**Picking one of the crystals of space group P4/mmm by its density**

I searched 15 crystals of space group P4/mmm for one with a density of 8.514 g/cm³, allowing 0.200 g/cm³ either way. The density of each candidate came from a separate EAM calculation in LAMMPS. What we did know from the start is the mean atomic mass of each crystal:

```
candidate   mean atomic mass (u)
FeCoNi5Pt                     75
Fe2PdPt                      103
NiCu5                         63
Co2Ni5Pt                      76
Fe2CoPd5                      88
FeCoNiPt                      92
Fe2CoPt5                     143
FeCo3                         58
Fe2CoNi5                      58
CoNi2Pd                       71
Fe2CoNi4Pd                    64
Co2NiCu                       60
TiTaCo2                       87
Fe2Co2NiPd                    66
CoCu3                         62
```

Earlier results for crystals of space group P4/mmm show that those with a higher mean atomic mass mostly have a higher density. That gives a sensible way to choose which candidate to try.

1. For the first run I took FeCoNi5Pt, and the result is 11.143 g/cm³.
2. Too high, so the next choice is a crystal whose mean atomic mass is lower. That is FeCo3, at 58 u, and it comes out at 8.575 g/cm³.

This crystal is the answer, since its result is within the tolerance of the target.